A target longitudinal speed of sound among crystals that contain mercury

We search 11 crystals that contain mercury for a longitudinal speed of sound of 3.122 km/s within 0.040 km/s, calculating each candidate separately with Stillinger-Weber in LAMMPS 22 Jul 2025. Each candidate already has a volume per atom from earlier calculations. The table collects these values.

```
candidate           volume per atom (Å³)
CdHg2Se2S (Cmc2_1)                 26.97
Zn3HgTe2SeS (Cm)                   26.03
CdHgSeS (Pmm2)                     26.41
ZnHg5SeS5 (P2)                     24.66
Zn6CdHgS8 (P3m1)                   21.01
ZnHg3Te3S (Pmm2)                   30.00
Cd4HgTe4S (Imm2)                   31.89
Zn2CdHgTe2Se2 (Pm)                 28.15
Cd2Hg5S7 (R3m)                     25.05
Hg2TeSe (P3m1)                     30.84
Cd4HgTe4Se (P1)                    32.61
```

The search draws on a trend from earlier results: crystals that contain mercury with a larger volume per atom mostly have a lower longitudinal speed of sound.

CdHgSeS comes first and gives a longitudinal speed of sound of 3.789 km/s. That is too high, so the next candidate has a larger volume per atom: ZnHg3Te3S, at 30.00 Å³. It gives 3.104 km/s. The result falls within the tolerance of the target, so this crystal is the one sought, found after two runs.